# Which of the crystals that contain silicon has the wanted maximum zone-centre phonon frequency without LO shift

The task is to find, among 10 crystals that contain silicon, a crystal with a maximum zone-centre phonon frequency without LO shift of 1188.6 cm⁻¹, give or take 30.0 cm⁻¹. We compute the candidates one by one with r2SCAN in the unnamed code.

The table lists the known mean atomic mass of every candidate.

```
candidate,structure,mean atomic mass (u)
SiGeO4,F-43m,27.5
ZrSi3Ge2N8,Cc,30.9
SiSn,P6_3mc,73.4
SiSnP2,I-42d,52.2
HfSiC2,P-4m2,57.6
SrSiO3,cubic perovskite,32.7
SiS2,P3_221,30.7
SiPbO3,cubic perovskite,56.7
BaSiO3,cubic perovskite,42.7
SiO2,I-42d,20.0
```

In crystals that contain silicon, a lower maximum zone-centre phonon frequency without LO shift mostly goes with a higher mean atomic mass, according to earlier results. This guides the search.

1. We start with SiSn, which gives 351.5 cm⁻¹.
2. Too low. Next is SiGeO4, whose mean atomic mass is lower, at 27.5 u. The result is 1171.6 cm⁻¹.

The result meets the target of 1188.6 cm⁻¹, so this is our crystal.